The search described here concerns the biaxial strain in the (001) plane at which the density of RbBr (rock salt) attains 3.38 g/cm³, allowing a deviation of 0.01 g/cm³. It relies on calculations with PBEsol, run in GPAW. Results can be obtained at -1.6, -0.8, 0, +0.8 and +1.6 %, and at no other settings.

The starting point is -0.8 %, which gives 3.48 g/cm³. It is known that stretching a crystal usually lowers its density. As the value at this stage is too high, the search proceeds to 0 %, which gives 3.43 g/cm³. A straight line fitted to the last two values meets the target at approximately +0.80 %. The run at +0.8 %, the setting closest to this estimate, returns 3.38 g/cm³. With this result the target of 3.38 g/cm³ is met within the tolerance, and the search is complete.